We calculate the effective electron mass of 10 crystals of two elements one after the other with PBEsol in Quantum ESPRESSO 7.5, until a value lies within 0.03 mₑ of 0.12 mₑ. The candidates and their band gaps, as obtained in earlier calculations, are as follows.

| candidate | structure | band gap (eV) |
|---|---|---|
| GeO2 | Pbca | 2.009 |
| ZrO2 | fluorite | 3.333 |
| SiS2 | P6_222 | 1.976 |
| SbO2 | C2/c | 2.216 |
| LiH | rock salt | 2.732 |
| Sn3N4 | I-43d | 0.308 |
| Sb3N5 | Cmcm | 0.309 |
| CdTe | wurtzite | 0.659 |
| Sc2O3 | P-3m1 | 3.451 |
| SiO2 | Ama2 | 5.712 |

Among crystals of two elements, a larger band gap has mostly gone with a larger effective electron mass in earlier results, and the search uses this as a guide.

The search begins with SiS2, which gives 0.31 mₑ. To bring the value down, Sb3N5 is chosen for its smaller band gap of 0.309 eV. It yields 0.10 mₑ. This crystal fits the requirement within the tolerance, which completes the search after two runs.